Problem: which of 11 crystals of two elements has an effective electron mass of 0.511 mₑ, within 0.020 mₑ? We calculate the effective electron mass one candidate at a time, with r2SCAN+D3(BJ) in GPAW 26.7.0.

Before starting, we collect the band gap of each candidate. These results come from earlier calculations and appear in the table below.

<table>
<tr><th>candidate</th><th>band gap (eV)</th></tr>
<tr><td>SiO2 (Fd-3m)</td><td>6.053</td></tr>
<tr><td>AlSe (P-6m2)</td><td>1.551</td></tr>
<tr><td>SbI3 (P6_3)</td><td>1.956</td></tr>
<tr><td>Bi2Te3 (R-3m)</td><td>0.654</td></tr>
<tr><td>CdSe (wurtzite)</td><td>1.124</td></tr>
<tr><td>PbI2 (P6_3mc)</td><td>2.642</td></tr>
<tr><td>SiH (P-3m1)</td><td>2.240</td></tr>
<tr><td>Si3N4 (P6_3/m)</td><td>5.027</td></tr>
<tr><td>As2Se3 (Pnma)</td><td>0.887</td></tr>
<tr><td>TeBr (C2/m)</td><td>0.961</td></tr>
<tr><td>Mg2C (antifluorite)</td><td>1.117</td></tr>
</table>

We can use a trend found in earlier results for crystals of two elements. In these crystals, the effective electron mass is mostly larger where the band gap is larger. That guides our choice.

A first calculation for SiO2 yields an effective electron mass of 0.602 mₑ.

This is too high. So we choose a crystal with a smaller band gap: Si3N4, with 5.027 eV. It gives 0.497 mₑ.

The result agrees with the target 0.511 mₑ within the tolerance. The search ends with this crystal after two runs.